### Searching crystals that contain antimony for a wanted volume per atom

Of 15 crystals that contain antimony, I want the one whose volume per atom is 24.771 Å³, within 0.500 Å³. Calculations with rev-vdW-DF2 in VASP are done for one candidate at a time. The mean atomic mass of each candidate is already known and is listed below.

| candidate | structure | mean atomic mass (u) |
|---|---|---|
| Sn4SbAs3Te8S2 | Cm | 105.9 |
| Ge2SnSb2Te6 | R3m | 115.7 |
| BiSb3Se5S | Pm | 100.1 |
| BSb | P-6m2 | 66.3 |
| Ge2BiSb3S8 | R3m | 69.7 |
| BiSb3Se6 | Cm | 104.8 |
| SbTe2 | CdI2 type | 125.7 |
| AlAgSb2Te5 | P3m1 | 112.9 |
| Nb3Sb | Pm-3n | 100.1 |
| BiSb5Te3Se4S2 | P1 | 105.4 |
| TaGe2Sb | P3m1 | 112.0 |
| Sb2I2F11 | C2 | 47.1 |
| Ge2Sb2Se5 | P3m1 | 87.1 |
| InSbTe3 | P2/m | 123.9 |
| NbSbSe4 | C2/m | 88.4 |

For crystals that contain antimony, earlier results suggest that a higher mean atomic mass mostly goes with a larger volume per atom, and the choice of candidates follows this. First candidate: BiSb3Se5S, with a volume per atom of 27.103 Å³. Above target. The next choice is NbSbSe4, with a lower mean atomic mass of 88.4 u, giving 25.845 Å³. A linear estimate from the last two results gives a mean atomic mass of about 78.4 u. The closest remaining candidate is Ge2Sb2Se5 (87.1 u). Its result is 24.928 Å³. That matches the target of 24.771 Å³, and the search stops after three runs.